The aim is to find the strain along [001] under uniaxial stress at which ScNiSb (half-Heusler) has a mean nearest-neighbour distance of 2.615 Å, to within 0.001 Å. Each run uses WC in Quantum ESPRESSO 7.5. Runs can be performed at -2.4, -1.2, 0, +1.2 and +2.4 % and at no other settings.

A first calculation at -2.4 % yields 2.604 Å.

The value so far is too low. Since stretching a crystal usually moves its atoms apart, the next setting is 0 %. It gives 2.615 Å. With the target at 2.615 Å, the result falls within the tolerance. The search therefore stops.